We seek the biaxial strain in the (0001) plane at which Be (hcp) has a density of 1.891 g/cm³, to within 0.006 g/cm³, and determine it with AM05 calculations in SIESTA 5.4.2. For this question the available settings are -1.6, -0.8, 0, +0.8 and +1.6 %, and the answer must be drawn from among them.

The first run, at 0 %, gives 1.922 g/cm³. It helps here to recall that stretching a crystal usually lowers its density. The value obtained so far is too high, so the next run uses +0.8 %, on the side this indicates, and yields 1.893 g/cm³. That is within the tolerance, and the search stops here.